Which of 14 crystals of four elements has an effective hole mass of 0.965 mₑ, within 0.070 mₑ? We calculate the effective hole mass with PBE+D3 in CP2K 2026.2, one candidate at a time.

The table below gives the minimum direct gap for each candidate, taken from earlier calculations.

| candidate | structure | minimum direct gap (eV) |
|---|---|---|
| SrLi4Se2I2 | P4/mmm | 2.243 |
| ZnCdSn2O4 | I4mm | 1.129 |
| LiIn2AgSe4 | I-4 | 0.782 |
| Ba2SbPO6 | Fm-3m | 2.261 |
| Zn3Bi2S2Cl8 | C2/m | 2.680 |
| Al3InSb2As2 | Pmm2 | 0.392 |
| ZnCdSn2O6 | R3 | 1.061 |
| Cs2BaPbCl6 | P4/mmm | 2.721 |
| Cs2BaPbBr6 | P4/mmm | 2.257 |
| Li4PbSe2I2 | P4/mmm | 0.759 |
| Cd3Bi2S2Cl8 | C2/m | 2.651 |
| Al4Sb2AsP | Pm | 0.793 |
| Al2GaP2N | I-4m2 | 0.378 |
| CaGaGeH | P3m1 | 0.848 |

Among crystals of four elements, a larger minimum direct gap has mostly gone with a larger effective hole mass in earlier results. This guides which candidate to try next.

First, Al4Sb2AsP is calculated, with a result of 0.328 mₑ.

The result is too low. Going to a larger minimum direct gap leads us to ZnCdSn2O4 (minimum direct gap 1.129 eV), with a result of 0.974 mₑ.

The result is within the tolerance, so this is the crystal we were looking for.